**Finding the biaxial strain in its plane at which Tl2O (single layer) reaches a target band gap**

For Tl2O (single layer), we searched for the biaxial strain in its plane yielding a band gap of 0.80 eV within 0.02 eV, with each run calculated at the PBEsol level in Quantum ESPRESSO. Runs can be carried out only at -3, -1.5, 0, +1.5 and +3 %, with no intermediate settings.

At 0 %, the initial run returns 0.75 eV. This is too low, and since a single run does not show which direction to take, a second run was made at -1.5 %, giving 0.62 eV. The direction proved wrong, so we continued at +1.5 %, on the opposite side, where the result is 0.84 eV. Although the target of 0.80 eV falls between the results for 0 % and +1.5 %, which are neighbours among the available settings, neither lies within the tolerance. We therefore report +1.5 % as the closest setting, with 0.84 eV. A straight line through the two results crosses the target at about +0.8 %.

For completeness, every run discussed in this section is collected in the following table in chronological order.

```
strain (%)  band gap (eV)
0                    0.75
-1.5                 0.62
1.5                  0.84
```